This search covers 12 films with (110) faces. It looks for an electron affinity of 4.020 eV, within 0.100 eV. Each run is an r2SCAN calculation in GPAW 26.7.0 for a single candidate. The calculations used structures relaxed earlier with PBEsol. Known values of the band gap from earlier calculations are listed for all candidates.

```json
[
  {"candidate": "CdGeAs2(110)", "crystal structure": "I-42d", "film": "12.6 Å", "band gap (eV)": 0.80},
  {"candidate": "BP(110)", "crystal structure": "zinc blende", "film": "19.2 Å", "band gap (eV)": 0.60},
  {"candidate": "GaP(110)", "crystal structure": "zinc blende", "film": "17.3 Å", "band gap (eV)": 1.33},
  {"candidate": "LiAlH4(110)", "crystal structure": "P-43m", "film": "11.3 Å", "band gap (eV)": 4.34},
  {"candidate": "SrCaPBr(110)", "crystal structure": "P4/mmm", "film": "12.3 Å", "band gap (eV)": 0.79},
  {"candidate": "Cs2Ga2Br3Cl3(110)", "crystal structure": "Fmm2", "film": "11.3 Å", "band gap (eV)": 1.08},
  {"candidate": "AlN(110)", "crystal structure": "zinc blende", "film": "9.3 Å", "band gap (eV)": 3.19},
  {"candidate": "TiSnSe4(110)", "crystal structure": "Imma", "film": "10.4 Å", "band gap (eV)": 0.71},
  {"candidate": "HfC(110)", "crystal structure": "zinc blende", "film": "3.5 Å", "band gap (eV)": 0.84},
  {"candidate": "RbBr(110)", "crystal structure": "rock salt", "film": "14.5 Å", "band gap (eV)": 4.52},
  {"candidate": "LuNbO4(110)", "crystal structure": "I4_1/amd", "film": "10.1 Å", "band gap (eV)": 4.22},
  {"candidate": "HgS(110)", "crystal structure": "zinc blende", "film": "10.4 Å", "band gap (eV)": 0.83}
]
```

Earlier results for films with (110) faces show a trend. Those with a larger band gap mostly have a smaller electron affinity. This guides the choice of candidates.

The first candidate is RbBr(110). Its electron affinity comes out as 1.235 eV.

Since the value is too low, HgS(110) follows. Its band gap of 0.83 eV is smaller. The calculation gives 4.899 eV.

By a straight line through the last two points, the target needs a band gap of about 1.72 eV. Of the remaining crystals, GaP(110) is closest with 1.33 eV. It yields 4.244 eV.

Too high. The next pick is AlN(110), whose band gap is larger, at 3.19 eV. It gives 2.717 eV.

After four runs, the search is closed without a result. By the guiding rule and the values obtained, the wanted crystal should have a band gap between 1.33 eV and 3.19 eV. No remaining candidate has a band gap in that range. The nearest value came from GaP(110), at 4.244 eV.